We look for the crystal among 11 crystals that contain selenium whose band gap is 1.292 eV, within 0.200 eV, and calculate the band gap of one candidate at a time with evGW0@r2SCAN in VASP 6.6.1. Before these calculations, the crystal structures had been relaxed with r2SCAN+rVV10. Each candidate's mean atomic mass is known in advance, as the following table shows.

| candidate | structure | mean atomic mass (u) |
|---|---|---|
| Ge4Te3Se | Pmc2_1 | 94.04 |
| W2TeSe3 | P3m1 | 122.03 |
| Se2C | Pna2_1 | 56.65 |
| Se2C | Pnma | 56.65 |
| Ge3Te2Se | P3m1 | 92.01 |
| Se2C | Pa-3 | 56.65 |
| Se2C | rutile | 56.65 |
| Ge2TeSe | Pmn2_1 | 87.96 |
| WSe2 | P6_3/mmc | 113.93 |
| Ge2Bi2Se5 | P-3m1 | 106.45 |
| Pb3Te2Se | P-3m1 | 159.30 |

For crystals that contain selenium, earlier results link a higher mean atomic mass to a smaller band gap in most cases, and the search relies on this link. First in line is Pb3Te2Se, with a calculated band gap of 1.076 eV. The result falls short of the target. We turn to a crystal with a lower mean atomic mass, W2TeSe3 with 122.03 u, and obtain 1.292 eV. With this result, the search has found the crystal it looks for.